Here 11 crystals of space group I-4m2 are screened for an elastic constant C13 of 99 GPa, within 4 GPa. The elastic constant C13 of each candidate is computed separately with PBE in GPAW 26.7.0.

For each candidate, the formation energy is available from earlier calculations. The table that follows gives these values.

| candidate | formation energy (eV/atom) |
|---|---|
| AlGa2SbAs2 | −0.31 |
| ZrZnAgC2 | 0.45 |
| Ti3Pt3SiGe2 | −0.88 |
| Si2Ge3Pb | 0.17 |
| AlIn2SbP2 | −0.26 |
| YCoCuP2 | −0.82 |
| Ga2InBi3 | 0.00 |
| Zn2HgTe2Se | −0.42 |
| HfSi2SnO8 | −2.56 |
| GeSnO4 | −1.52 |
| Al2InSbAs2 | −0.28 |

Among crystals of space group I-4m2, a higher formation energy mostly goes with a lower elastic constant C13, as earlier results show. The search uses this to choose the next candidate.

The first candidate is Si2Ge3Pb. Its elastic constant C13 comes out as 37 GPa. A result that is too low calls for a lower formation energy. The candidate Ti3Pt3SiGe2 has −0.88 eV/atom. It yields 129 GPa. A straight line through the last two results puts the target at a formation energy of about −0.54 eV/atom. Of the crystals left, Zn2HgTe2Se comes nearest (−0.42 eV/atom) and gives 36 GPa. Line through the last two results: formation energy ≈ −0.73 eV/atom. Nearest candidate left is YCoCuP2 at −0.82 eV/atom. It gives 98 GPa. The target was 99 GPa, and this result lies within the tolerance. This crystal is therefore the one that was sought.